The question is which of 9 crystals that contain tin has a mean nearest-neighbour distance of 2.094 Å, within 0.040 Å. We calculate the mean nearest-neighbour distance with PBEsol in VASP, one candidate at a time.

The mean atomic mass is already known for each candidate and is listed in the table below.

```
candidate    structure  mean atomic mass (u)
Hf3SnO8           Pmmm                    65
CdSnPbTe3           Cm                   137
Sr2HfSnO6        Fm-3m                    57
Ni2Cu3AgSn2         Pm                    82
SnCO4             R-3m                    32
In5Sn             C2/m                   115
InAg3Au3Sn        P3m1                   144
Si2SnC            P31m                    47
ZnHgSnS4           I-4                    73
```

For crystals that contain tin, previous results suggest that the mean atomic mass and the mean nearest-neighbour distance tend to rise together: a higher mean atomic mass mostly means a larger mean nearest-neighbour distance. The search makes use of this.

1. A first run for Ni2Cu3AgSn2 yields 2.583 Å.
2. That is too high, so the next candidate should have a lower mean atomic mass. We chose Sr2HfSnO6, whose mean atomic mass is 57 u, and it gives 2.208 Å.
3. Drawing a straight line through the last two results, we expect the target at a mean atomic mass of roughly 49 u. Si2SnC, with 47 u, is the nearest remaining candidate and gives 2.007 Å.

The search has ended without a match. Taken together, the results so far and the rule that guided the search place the wanted crystal at mean atomic mass between 47 u and 57 u, but none of the untried candidates falls in that range. The nearest result came from Si2SnC, at 2.007 Å.